For InSb (Cmcm) I look for the biaxial strain in the (100) plane that brings the density to 6.54 g/cm³, give or take 0.02 g/cm³, using PET-OMat-S in UPET 0.3.1. The settings available to me are -1, 0, +1 and +2 %, and no others.

First run at −1 %: 6.80 g/cm³. The value so far is too high. Since stretching a crystal usually lowers its density, I moved to 0 %, which gives 6.68 g/cm³. The linear estimate from the last two runs is about +1.2 %. Nearest setting available: +1 %. Result: 6.55 g/cm³. This is close enough to 6.54 g/cm³, and the search ends.